We are looking among 12 crystals of two elements for one with a maximum zone-centre phonon frequency without LO shift of 305.58 cm⁻¹, give or take 20.00 cm⁻¹. Candidates are calculated one by one with PBEsol+D3 in GPAW. Earlier calculations give the following mean nearest-neighbour distance for each candidate.

| candidate | mean nearest-neighbour distance (Å) |
|---|---|
| ZnF2 (rutile) | 2.00 |
| AlP (rock salt) | 2.51 |
| GaAs (wurtzite) | 2.45 |
| MgF2 (rutile) | 1.98 |
| SiC (rock salt) | 2.02 |
| InSe (P6_3/mmc) | 2.63 |
| InTe (rock salt) | 3.05 |
| InAs (rock salt) | 2.80 |
| GaAs (zinc blende) | 2.45 |
| ZnTe (zinc blende) | 2.60 |
| ZnS (zinc blende) | 2.30 |
| InTe (P6_3/mmc) | 2.78 |

Within crystals of two elements, the maximum zone-centre phonon frequency without LO shift is mostly lower when the mean nearest-neighbour distance is larger, based on earlier results. We lean on that here.

The first candidate is GaAs (wurtzite), and its maximum zone-centre phonon frequency without LO shift comes out at 272.87 cm⁻¹.

We fell short, so the next pick has a smaller mean nearest-neighbour distance. That is ZnS, with 2.30 Å, giving 292.79 cm⁻¹.

That matches the target of 305.58 cm⁻¹, and the search ends with this crystal.